We want the biaxial strain in the (001) plane at which Ge2SnN4 (Imma) has a volume per atom of 10.93 Å³. A deviation of up to 0.01 Å³ is acceptable. The calculations use PET-MAD-S 1.6 in UPET 0.3.1. Runs are possible only at the settings -0.75, 0, +0.75 and +1.5 %.

At 0 %, the calculation gives 11.03 Å³.

We have a value that is too high. It is known that stretching a crystal usually gives it more volume. That points the search toward -0.75 %. With -0.75 % we obtain 10.93 Å³.

The result agrees with the target 10.93 Å³ within the tolerance. We stop after two runs.